For CoNi2B3 (C2/m), we looked for the pressure at which the density was 7.806 g/cm³, give or take 0.007 g/cm³. We ran LDA in CP2K at one setting after another. We restricted ourselves to 0, 1.5, 3 and 6 GPa, because no calculations could be carried out at any other setting.

We started at 0 GPa and got 7.669 g/cm³. We were too low at this stage. Since pressure raises the density, we moved to 3 GPa, on the side that should correct this. That run gave 7.740 g/cm³.

Using a linear estimate from the last two runs, we expected the target at about 5.8 GPa. The run at 6 GPa, the nearest available setting, gave 7.809 g/cm³. The value lay within the tolerance, and the search was complete after three runs.